Finding a match for a specified density among crystals of three elements

The goal was to identify which of 11 crystals of three elements has a density of 9.971 g/cm³ to within 0.300 g/cm³. For this purpose, the density was calculated with PBE in CP2K, one candidate after another. As a guide to the search, the table below lists the mean atomic mass of each candidate, which is already known.

\begin{tabular}{lr}
\hline
candidate & mean atomic mass (u) \\
\hline
Ta3Nb3Al2 (Pmm2) & 109.4 \\
Ge2Pb3Se5 (R-3m) & 116.2 \\
ZnSO4 (F-43m) & 26.9 \\
Ca2NCl (P-3m1) & 32.4 \\
AlIn2Sb3 (P3m1) & 103.7 \\
Cd4TeSe3 (Amm2) & 101.8 \\
Hf2GeSn (R3m) & 137.1 \\
LiGa2Ru (Heusler) & 61.9 \\
MnNi2Si (Heusler) & 50.1 \\
ScHgGe (half-Heusler) & 106.1 \\
TiWSi4 (F222) & 57.3 \\
\hline
\end{tabular}

Since earlier results for crystals of three elements show that a higher density is mostly found where the mean atomic mass is higher, the search was directed accordingly. For the first candidate, LiGa2Ru, we obtain a density of 7.282 g/cm³. As the value lies below the target, the search continued with Cd4TeSe3, which has a higher mean atomic mass of 101.8 u and gives 5.318 g/cm³. The result for Cd4TeSe3 did not follow the expected trend and moved away from the target, a reminder that the mean atomic mass is not all that matters. The search went on from there. As the value lies below the target, the search continued with Ge2Pb3Se5, which has a higher mean atomic mass of 116.2 u and gives 7.137 g/cm³. The value falls short of the target, and we therefore selected Hf2GeSn, whose mean atomic mass of 137.1 u is higher. Its calculation gives 9.902 g/cm³. Its value matches the target of 9.971 g/cm³ within the tolerance, so this is the crystal that was sought.